Among 10 crystals of two elements, we look for one whose longitudinal speed of sound equals 5.49 km/s within 0.20 km/s. VASP 6.6.1 calculates the longitudinal speed of sound at the rSCAN level for one candidate at a time. The table below lists the mean nearest-neighbour distance of each candidate from earlier calculations.

| candidate | mean nearest-neighbour distance (Å) |
|---|---|
| BaS (rock salt) | 3.22 |
| HfPt (CsCl type) | 2.86 |
| SnO2 (rutile) | 2.06 |
| ZrN (rock salt) | 2.29 |
| HfN (rock salt) | 2.25 |
| InN (wurtzite) | 2.16 |
| SiGe (zinc blende) | 2.41 |
| TiPt3 (Cu3Au type) | 2.77 |
| TiPd3 (Cu3Au type) | 2.75 |
| TiN (rock salt) | 2.12 |

Within crystals of two elements, a larger mean nearest-neighbour distance mostly means a lower longitudinal speed of sound, as earlier results show. This trend steers the selection.

The first candidate is SiGe, with a longitudinal speed of sound of 6.60 km/s. Above target. Next comes TiPt3, with a larger mean nearest-neighbour distance (2.77 Å), and the result is 4.87 km/s. From the last two results, a linear estimate gives a mean nearest-neighbour distance of about 2.64 Å. The closest candidate left is TiPd3 (2.75 Å), which gives 5.63 km/s. This crystal meets the target of 5.49 km/s, so the search ends after three runs.